Which share of Se replaced by S gives MoSe2 (R3m) a density of 5.24 g/cm³, within 0.09 g/cm³? This is found by calculation, with LDA in CP2K 2026.2. Runs are possible only at 0, 16.7, 66.7, 83.3 and 100 %.

A first run is made at 66.7 %. It gives 5.94 g/cm³. Too high. The direction is not yet known, so a second run is made at 100 %. It gives 5.26 g/cm³. That is within the tolerance, so the search ends here.